For PbTe (rock salt), the thickness of a film with (110) faces is varied until the electron affinity reaches 3.771 eV within 0.020 eV, with each run calculated by HSE06@PBE in GPAW. All structures used here had first been relaxed with PBEsol. At settings other than 4.6, 9.1, 13.7 and 18.2 Å, no runs could be done.

The first run, at 18.2 Å, gives 3.821 eV.

With the first run at the limit of the range and its value too high, only the settings on the far side were left to try. 13.7 Å came next and gave 3.774 eV. This is within the tolerance, so the search ended after two runs.